# Matching a set density for Co2NiPtSi4 (Pm) by varying the biaxial strain in the (001) plane

At which biaxial strain in the (001) plane does the density of Co2NiPtSi4 (Pm) come to 8.196 g/cm³, within 0.007 g/cm³? Calculations with PBEsol, run in VASP 6.6.1, are used to find out. Runs can be carried out at -1.5, -1, -0.5 and 0 %, and nowhere in between.

The first run, at 0 %, gives 8.107 g/cm³. At this stage the result is too low. It is known that stretching a crystal usually lowers its density, so the search moved to -0.5 %, which gave 8.152 g/cm³.

A linear estimate from the last two runs puts the target at roughly -0.99 %. The closest setting available is -1 %, and it gives 8.196 g/cm³. The result is within the tolerance, and no further runs are needed.